Finding the biaxial strain in the (0001) plane that gives CuI (P3m1) its wanted band gap

This search targets a band gap of 2.142 eV, within 0.005 eV, for CuI (P3m1). The variable is the biaxial strain in the (0001) plane, and r2SCAN+D3(BJ) calculations in VASP 6.6.1 supply each value. We restrict the runs to -2, -1, 0, +1 and +2 %, and no intermediate settings are computed.

The search starts at −1 %, where the result is 2.108 eV.

This is too low, and a single run does not show which way to go, so a second run follows at 0 %. It gives 2.144 eV. With this result inside the tolerance, the search concludes.